The aim is the pressure at which WSe2 (P6_3/mmc) has a density of 10.19 g/cm³, to within 0.04 g/cm³. Calculations use LDA in SIESTA 5.4.2. Runs are restricted to 0, 2, 4 and 6 GPa, and the search is confined to these settings.

First, 0 GPa: the run gives 9.64 g/cm³. It is known that pressure raises the density. Because the current value is too low, the next run used 4 GPa and obtained 10.17 g/cm³. Since the result is within the tolerance, the search ends.